## BiSbTe3 (single layer): setting the electron affinity by strain along a shortest lattice vector under uniaxial stress

Our goal here: an electron affinity of 4.393 eV for BiSbTe3 (single layer), within 0.020 eV, by choosing the right strain along a shortest lattice vector under uniaxial stress. All runs are done with HSEsol in VASP. Before running these calculations, we relaxed all structures with PBEsol. The available settings are 0, +1, +2 and +4 %. Nothing in between can be computed.

We start at 0 % and get 4.310 eV. The first run used the setting at one end of the range, and its result was too low. That leaves only the settings on one side, so the next run uses +2 %, which gives 4.466 eV. A linear estimate from the last two runs points to about +1.1 %. We take +1 %, the closest available setting, and get 4.385 eV. This value is close enough to the target, and we stop after three runs.